# Pressure as a control on the density of K2TaNbO6 (P4/mmm)

This search targets a density of 5.85 g/cm³, within 0.01 g/cm³, for K2TaNbO6 (P4/mmm). The variable is the pressure, and rev-vdW-DF2 calculations in CP2K supply each value. We restrict the runs to 0, 2, 4 and 8 GPa, and no intermediate settings are computed.

The first run, at 0 GPa, gives 5.79 g/cm³.

The value so far is too low. Since pressure raises the density, the search moves to 4 GPa, which gives 5.91 g/cm³.

A linear estimate places the target at about 2.0 GPa. Taking the nearest available setting, 2 GPa, we obtain 5.85 g/cm³.

With this result inside the tolerance, the search concludes.